### Candidates among crystals of space group Immm that contain sulfur for a set shear modulus

The search covers 10 crystals of space group Immm that contain sulfur. The goal is a shear modulus within 0.50 GPa of 37.92 GPa, computed with PBEsol in the unnamed plane-wave code for one candidate after another. Each candidate's formation energy is already available from earlier calculations, as shown here.

| candidate | formation energy (eV/atom) |
|---|---|
| Ge3Se2S | -0.249 |
| Pb3SeS2 | -0.550 |
| Sn3PbSeS3 | -0.482 |
| Mg2SnS3 | -1.079 |
| Cd3Se2S | -0.499 |
| Sn3Se2S | -0.449 |
| Mn2ZnS3 | -0.473 |
| Pb3Se2S | -0.543 |
| Ba2SrS3 | -2.163 |
| Sc2TeS2 | -1.717 |

Earlier calculations on crystals of space group Immm that contain sulfur show formation energies and shear moduli rising mostly together: a higher formation energy tends to come with a higher shear modulus. The search relies on this.

For Ge3Se2S, the first candidate, the calculated shear modulus is 50.29 GPa.

The last result is above the target, so Sc2TeS2 follows, whose formation energy of -1.717 eV/atom is lower. It yields 32.22 GPa.

The last two results, joined by a straight line, point to a formation energy of roughly -1.254 eV/atom. Among those left, Mg2SnS3 is closest at -1.079 eV/atom, and its result is 37.93 GPa.

This crystal is the one that was looked for, so the search ends after three runs.